Sought: the biaxial strain in the (0001) plane that gives ZrS2 (CdI2 type) a volume per atom of 21.851 Å³ ± 0.040 Å³. Method: PET-OMat-S+D3(BJ). Program: UPET. Calculations are available only at -2.25, -1.5, -0.75 and 0 %.

Run 1: -1.5 %, result 21.279 Å³. The result is too low. The next setting, -0.75 %, was taken on the side indicated by the fact that stretching a crystal usually gives it more volume. It gave 21.561 Å³. A straight line through the last two results puts the target near +0.02 %. At 0 %, the nearest setting available, the value is 21.825 Å³. This satisfies the tolerance for the target value 21.851 Å³, and the search ends after three runs.